# Control of strain normal to the plane in SiSn2Pb (Pmm2) by biaxial strain in the (001) plane

This memo describes a search for the biaxial strain in the (001) plane at which SiSn2Pb (Pmm2) has a strain normal to the plane of 1.244 %, with a tolerance of 0.100 %. The calculations use LAK in VASP 6.6.1. Only the following settings can be evaluated: -1.5, -0.75, +0.75 and +1.5 %.

The starting point is +0.75 %. The result there is -0.629 %. At this stage the result is too low. It is known that a crystal that is stretched in a plane usually gets thinner across it. The search therefore moves to -1.5 %, where the value is 1.258 %. The result is close enough to the target, and the search stops after two runs. Interpolated between the runs, the setting for exactly 1.244 % is about -1.483 %.